The question here is which pressure brings the lattice parameter a of LaLuAl2O6 (I-42m) to 5.280 Å within 0.003 Å, and we address it with PBE in the unnamed plane-wave code. Runs were possible at 0, 1.5, 3 and 6 GPa and at no other settings, which limits the question to these points.

A first calculation at 0 GPa gives 5.306 Å. The value so far was too high. Because pressure usually shortens the lattice parameters, the next run used 3 GPa, which gave 5.274 Å. The target lies between the results at 0 GPa and 3 GPa, so the next run is at 1.5 GPa, between the two. It gives 5.290 Å. No setting reached the target. The neighbouring settings 1.5 GPa and 3 GPa bracket 5.280 Å, but neither result falls within the tolerance. The closer of the two is 3 GPa, at 5.274 Å, and a straight line between the two results reaches the target at about 2.4 GPa.